The aim was to find which of 9 crystals of space group Cm had a formation energy of -0.836 eV/atom, within 0.030 eV/atom. The formation energy was calculated for one candidate at a time with AM05 in SIESTA.

The mean atomic mass of every candidate was already known and is listed below.

<table>
<tr><th>candidate</th><th>mean atomic mass (u)</th></tr>
<tr><td>Al2GaAsP2</td><td>43.43</td></tr>
<tr><td>MnZnS2</td><td>46.11</td></tr>
<tr><td>Ti3Mo3Si5</td><td>51.99</td></tr>
<tr><td>MnCdS2</td><td>57.87</td></tr>
<tr><td>In2Ag2Bi</td><td>130.87</td></tr>
<tr><td>MnHgS2</td><td>79.91</td></tr>
<tr><td>Si5Sn7</td><td>80.95</td></tr>
<tr><td>SiGe</td><td>50.36</td></tr>
<tr><td>ScAlGa3InN6</td><td>40.00</td></tr>
</table>

For crystals of space group Cm, earlier results indicated that the formation energy is mostly higher where the mean atomic mass is higher. This was used to pick candidates.

First, MnCdS2 was calculated, giving -0.503 eV/atom.

Since the value was too high, ScAlGa3InN6 was calculated next, as its mean atomic mass of 40.00 u was lower. The result was -0.821 eV/atom.

This crystal satisfied the target within the tolerance, and no further candidates were checked.